At which share of Zn replaced by Cd does the mean nearest-neighbour distance of Zn4SeS3 (Amm2) come to 2.37 Å, within a tolerance of 0.01 Å? To answer this, a series of Stillinger-Weber calculations was run in LAMMPS. Calculations are available only at 0, 25, 50, 75 and 100 %, so the answer can be given only in terms of these settings.

The first run, at 50 %, gives 2.43 Å.

This is too high, and a single run does not show in which direction the setting should move, so a second run is made at 25 %, giving 2.40 Å.

From a straight line through the last two results, the target should be reached at about 0 %, and the run at the nearest available setting, 0 %, yields 2.37 Å.

This falls within the tolerance around the target of 2.37 Å, so the search closes after three runs.

For reference, the table that follows lists every run discussed so far, arranged in the sequence in which it was performed.

```
share replaced (%),mean nearest-neighbour distance (Å)
50,2.43
25,2.40
0,2.37
```